Picking a crystal from films that contain boron to match a set minimum direct gap

Question: which of these 10 films that contain boron reaches a minimum direct gap of 3.1 eV, within 0.1 eV? I answer it by calculating candidates one by one with PBE in Quantum ESPRESSO. Earlier calculations give the mean nearest-neighbour distance of each candidate, as listed below.

| candidate | crystal structure | film | mean nearest-neighbour distance (Å) |
|---|---|---|---|
| BN(110) | zinc blende | 7.7 Å | 1.5157 |
| LiBC(11-20) | P6_3/mmc | 6.9 Å | 1.7323 |
| B2PN(11-20) | R3m | 8.7 Å | 1.6367 |
| AlBN2(11-20) | P3m1 | 5.7 Å | 1.5505 |
| InBP2(11-20) | P3m1 | 7.3 Å | 2.1004 |
| BP(110) | zinc blende | 6.4 Å | 1.9156 |
| AlGa2B2P5(11-20) | R3m | 3.6 Å | 2.0813 |
| In2B2P3N(11-20) | – | 7 Å, N at the surface | 1.9118 |
| B4PN3(010) | Cm | 6.8 Å | 1.5779 |
| In2B2AsP3(11-20) | – | 7 Å, As at the surface | 2.1248 |

I choose using a trend from earlier results for films that contain boron: where the mean nearest-neighbour distance is larger, the minimum direct gap is mostly smaller. My first choice is AlBN2(11-20), which gives 2.3 eV. The value is too low, so the next candidate is BN(110), with a smaller mean nearest-neighbour distance of 1.5157 Å. It yields 3.1 eV. That matches the target of 3.1 eV within the tolerance, so I stop here.